This search looks for a crystal with a minimum direct gap of 2.8 eV, within 0.1 eV, among 8 crystals that contain iodine. Each candidate is calculated separately with optB88-vdW as implemented in SIESTA 5.4.2.

For each candidate, the formation energy from earlier calculations is given in the following table.

```
candidate,structure,formation energy (eV/atom)
PbICl,Pnma,-1.457
K2MgI4,I4/mmm,-1.813
YTaIBr7,P1,-1.663
GeICl,Pnma,-1.075
PbI2,R-3m,-1.122
BaI2,R-3m,-2.323
SnICl,Pnma,-1.322
LuScI2O2,P4mm,-3.033
```

For crystals that contain iodine, earlier results indicate that the minimum direct gap is mostly smaller where the formation energy is higher. This trend is used to select the next candidate.

The search begins with BaI2, which gives 3.9 eV. Since the value exceeds the target, the search moves to a higher formation energy and takes SnICl (−1.322 eV/atom). Its result is 2.4 eV. The last two results, taken on a straight line, reach the target at a formation energy of approximately −1.589 eV/atom. The candidate closest to this value is YTaIBr7 (−1.663 eV/atom), for which the result is 1.2 eV. The result for YTaIBr7 moved away from the target, contrary to the rule of thumb, so the formation energy alone does not determine the outcome. The search continues. With the value too low, the next choice is K2MgI4, whose formation energy of −1.813 eV/atom is lower. The calculation gives 2.8 eV. The result agrees with the target of 2.8 eV within the tolerance, and this crystal is therefore the one that was sought.